The question here is the biaxial strain in the (001) plane at which KNbO3 (cubic perovskite) attains a strain normal to the plane of 1.0 %, within 0.1 %, and it is answered by calculations with CHGNet 0.3.0 in the chgnet package. Runs could be performed at -2, -1, +1 and +2 % and at no other settings.

At +2 %, the first run yields −0.9 %.
The value so far was too low. Since a crystal that is stretched in a plane usually gets thinner across it, the next run moved to +1 %, which gave −0.5 %.
The last two runs, joined by a straight line, point to about −2.8 %. The closest available setting, −2 %, gives 1.1 %.
That result is within the tolerance, and no further runs were needed.